To find which of 11 crystals that contain tungsten reaches a density of states near the Fermi level of 0.502 states/eV per atom within 0.010 states/eV per atom, the candidates are calculated in turn with PBE in CP2K. The calculations start from structures that were relaxed earlier with PBEsol.

The following table gives the mean atomic mass of every candidate, which is known in advance.

```
candidate  structure  mean atomic mass (u)
WSi2          P6/mmm                    80
ZrWN2          P-3m1                    76
W3Mo          P2_1/m                   162
RuWO4           Cmmm                    58
NbWO5           I4mm                    51
TiTaW2Mo4       R-3m                   123
WMo2N3         P-6m2                    70
NbWMo           Fmm2                   124
NbW2SiGe5         Cm                    95
Ta2WN3         P-6m2                    98
WN           WC type                    99
```

Previous results for crystals that contain tungsten point to a common trend, in which candidates with a higher mean atomic mass mostly have a higher density of states near the Fermi level. This trend is used to pick the next candidate.

For the first candidate, TiTaW2Mo4, the calculation gives 0.611 states/eV per atom. Because the value is too high, the search turns to Ta2WN3, which has a lower mean atomic mass (98 u). The calculation gives 0.371 states/eV per atom. The result is below the target. The search therefore moves to a crystal with a higher mean atomic mass, WN (99 u), which gives 0.497 states/eV per atom. With this result inside the tolerance, the crystal is identified, and the workflow stops after three runs.